## Setting the birefringence of MgSe (rock salt) by varying the strain along [001] under uniaxial stress

At which strain along [001] under uniaxial stress does the birefringence of MgSe (rock salt) reach 0.0101, within 0.0010? Calculations with LDA in the unnamed plane-wave code answer this. Runs can only be done at 0, +1.2, +2.4 and +3.6 %. Nothing in between is available.

At 0 %, the first calculation yields 0.0000.

Run 1 was at an end of the available range. The value was too low. The search continues on the one remaining side. Setting +2.4 % gives 0.0185.

From a linear estimate through the last two points, the target lies near +1.3 %. The closest available setting, +1.2 %, yields 0.0094.

That is close enough to the target of 0.0101, so the search stops here after three runs.